**A search among crystals of space group P-6m2 for a crystal with a given maximum zone-centre phonon frequency without LO shift**

This protocol describes a search through 10 crystals of space group P-6m2 for a maximum zone-centre phonon frequency without LO shift of 733 cm⁻¹, within 20 cm⁻¹. The candidates are calculated one by one with UPET 0.3.1 at the PET-MAD-S 1.6 level. For each candidate, the mean nearest-neighbour distance is known from previous calculations, as listed here.

| candidate | mean nearest-neighbour distance (Å) |
|---|---|
| Al3InC3 | 2.021 |
| Pt4Si3Ge3 | 2.505 |
| W2SiB | 2.334 |
| SrPtSb | 2.901 |
| Ag2SnBi | 3.002 |
| InAg2Sb | 2.830 |
| InAu2Sb | 2.826 |
| Zr3HfN4 | 2.274 |
| InCu2Sb | 2.596 |
| Na8Li3InPb4 | 3.116 |

Previous results for crystals of space group P-6m2 suggest a rule we can use here: a larger mean nearest-neighbour distance mostly comes with a lower maximum zone-centre phonon frequency without LO shift. We pick candidates accordingly.

The first calculation, for Na8Li3InPb4, gives 257 cm⁻¹. Since we are below the target, we move to a smaller mean nearest-neighbour distance. W2SiB, at 2.334 Å, gives 697 cm⁻¹. Joining the two latest results by a straight line, we expect the target near a mean nearest-neighbour distance of 2.270 Å. We take Zr3HfN4, whose mean nearest-neighbour distance of 2.274 Å is nearest, and obtain 638 cm⁻¹. The result for Zr3HfN4 moved away from the target, against the rule of thumb. So the mean nearest-neighbour distance is not all that counts. We continue the search. We are below the target and go to a smaller mean nearest-neighbour distance: the calculation for Al3InC3, with a mean nearest-neighbour distance of 2.021 Å, yields 734 cm⁻¹. This crystal is therefore the one we were looking for, and the search ends after four runs.